Identification of a crystal of prescribed surface energy among films with (100) faces that contain copper

Among 12 films with (100) faces that contain copper, a crystal with a surface energy of 1.442 J/m² (tolerance 0.050 J/m²) is sought. Candidates are calculated one after the other with EAM using LAMMPS 22 Jul 2025.

The mean nearest-neighbour distance of each candidate is known from earlier calculations and is listed in the following table.

| candidate | crystal structure | film | mean nearest-neighbour distance (Å) |
|---|---|---|---|
| Al3Cu4(100) | C2/m | 12.7 Å | 2.555 |
| Ni2Cu(100) | I4/mmm | 4.9 Å | 2.482 |
| CoNiCu2(100) | I-4m2 | 5.3 Å | 2.499 |
| Cu3Pt(100) | P2/m | 4.2 Å | 2.389 |
| Al2CuAg(100) | Imm2 | 4.4 Å | 2.656 |
| NiCu5(100) | C2/m | 12.2 Å | 2.526 |
| Al5Cu(100) | Cmmm | 5.9 Å | 2.633 |
| Co3NiCu2(100) | C2/m | 4.1 Å | 2.474 |
| AlCu8(100) | I4/mmm | 7.6 Å | 2.531 |
| Al4Cu3(100) | C2/m | 4.3 Å | 2.522 |
| Al4CuPt(100) | I422 | 12.3 Å | 2.597 |
| Ni2Cu5(100) | C2/m | 8.2 Å | 2.514 |

In earlier results for films with (100) faces that contain copper, the mean nearest-neighbour distance and the surface energy mostly change in opposite directions: a larger mean nearest-neighbour distance is accompanied by a lower surface energy. The choice of candidates follows this trend.

Starting with Al4CuPt(100), the result is 1.252 J/m². Too low a value calls for a smaller mean nearest-neighbour distance, and Al3Cu4(100), with 2.555 Å, is calculated next, yielding 1.457 J/m². This is the crystal that was sought, and the search ends after two runs.